The task is to find the biaxial strain in the (001) plane that gives SrO (rock salt) a strain normal to the plane of -0.4 %, to within 0.1 %. The runs use r2SCAN+D3(BJ)-ATM in the unnamed plane-wave code. Calculations are available only at the following settings: -1.6, -0.8, +0.8 and +1.6 %.

Starting at +1.6 %, the run gives -0.8 %. So far the result is too low. It is known that a crystal that is stretched in a plane usually gets thinner across it. The search therefore continues with -0.8 % and obtains 0.4 %. The last two runs, joined by a straight line, point to about +0.80 %. The run at +0.8 %, the nearest setting, gives -0.4 %. This lies within the tolerance of the target, so the search ends after three runs.